The task is to find the pressure at which InN (zinc blende) has a density of 6.932 g/cm³, to within 0.050 g/cm³. The density is calculated with r2SCAN in VASP. Runs are possible at 0, 5, 10 and 15 GPa and at no other setting.

At 5 GPa, the first calculation gives 7.059 g/cm³. It is known that pressure raises the density. Since the value so far is too high, this points the search toward 0 GPa, and that setting gives 6.828 g/cm³. The closest result is the one for 0 GPa, at 6.828 g/cm³, but it is still outside the tolerance. The target of 6.932 g/cm³ lies between the results for the neighbouring settings 0 GPa and 5 GPa, and a straight line between those two results reaches it at about 2.3 GPa.